Matching a set elastic constant C13 within crystals of four elements

The search covers 10 crystals of four elements and seeks an elastic constant C13 of 39.2 GPa, within 1.0 GPa, using Stillinger-Weber in LAMMPS for one candidate after another. The table below lists the volume per atom for each candidate, taken from earlier calculations.

```
candidate          volume per atom (Å³)
Zn6TeSeS4 (P3m1)                 22.024
Cd6TeSeS4 (P3m1)                 26.660
Zn5HgSe2S4 (P3m1)                21.674
CdHgSeS (R3m)                    26.365
Hg6TeSeS4 (P3m1)                 26.813
Zn2Cd4TeS5 (P3m1)                24.514
Zn3Cd2HgS6 (P3m1)                22.199
Zn8TeSe3S4 (P3m1)                22.207
Hg6TeSe3S2 (P3m1)                27.871
Zn4TeSeS2 (I-42m)                22.829
```

Among crystals of four elements, a larger volume per atom mostly goes with a lower elastic constant C13, according to earlier results. The search uses this to choose candidates.

Starting with Zn6TeSeS4, the search obtains 67.2 GPa. The value is too high, so Hg6TeSeS4, with a larger volume per atom of 26.813 Å³, comes next and gives 44.0 GPa. The last two results, joined by a straight line, point to a volume per atom of about 27.804 Å³. Hg6TeSe3S2 (27.871 Å³) lies nearest and gives 39.4 GPa. The search ends here, after three runs, with this crystal as the answer.